**Setting the strain normal to the plane of GeC (P6_3mc) by adjustment of the biaxial strain in the (0001) plane**

Calculations with tblite, using GFN1-xTB, are employed to determine the biaxial strain in the (0001) plane at which the strain normal to the plane of GeC (P6_3mc) equals 0.56 % to within 0.08 %. Calculations are, however, available only at -2, -1, +1 and +2 %, so the answer must be drawn from these settings alone.

We begin at +1 %, which gives -0.36 %. It is known that a crystal that is stretched in a plane usually gets thinner across it. As the result obtained so far is too low, the search moves accordingly to -2 %, where the value is 0.79 %. On a linear estimate, the target should be met at approximately -1.4 %. The closest setting on offer is -1 %, and there the result is 0.39 %. The available settings do not permit the target to be met. The results for -2 % and -1 %, which are neighbours, lie on either side of 0.56 %, yet each misses it by more than the tolerance. -1 % gives the closest value, 0.39 %. A straight line between the two results crosses the target at around -1.4 %.